The strain along [0001] under uniaxial stress at which AlAgS2 (P3m1) attains a minimum direct gap of 1.885 eV, within 0.010 eV, is sought through calculations with PBEsol in VASP 6.6.1. Values exist only at -0.75, 0, +0.75 and +1.5 %, with no intermediate settings.

The search starts at -0.75 %, with 1.965 eV.

A value above the target at the outermost setting leaves settings on one side only. The next, 0 %, yields 1.887 eV. This meets the target within the tolerance and concludes the search.